## Searching crystals that contain chlorine for a target longitudinal speed of sound

Which of 12 crystals that contain chlorine has a longitudinal speed of sound of 5.2 km/s, within 0.1 km/s? We answer this by calculating one candidate at a time with PET-OMAD-S+D3(BJ) in UPET. Each candidate is listed below with its mean atomic mass, which is known in advance.

| candidate | structure | mean atomic mass (u) |
|---|---|---|
| CaCl2 | fluorite | 37 |
| SrCl2 | fluorite | 53 |
| Cs4Pb4BrCl11 | Pm | 92 |
| CsRbAgSbCl6 | F-43m | 66 |
| Mg3Bi2S2Cl8 | C2/m | 56 |
| BaCl2 | fluorite | 69 |
| Cu2BrCl | P-4m2 | 61 |
| CuCl | zinc blende | 49 |
| NaLiCl2 | P4/mmm | 25 |
| Cu4BrCl3 | P-43m | 55 |
| Mg4AsBr3Cl2 | P-62m | 48 |
| Cu4Br3Cl | P-43m | 66 |

For crystals that contain chlorine, earlier results indicate that the longitudinal speed of sound is mostly lower when the mean atomic mass is higher. The next candidate is chosen with this in mind.

We begin with Mg4AsBr3Cl2. Result: 3.9 km/s. We are below the target and go to a lower mean atomic mass: the calculation for NaLiCl2, with a mean atomic mass of 25 u, yields 5.2 km/s. Hence this crystal is the one we set out to find, and the search ends.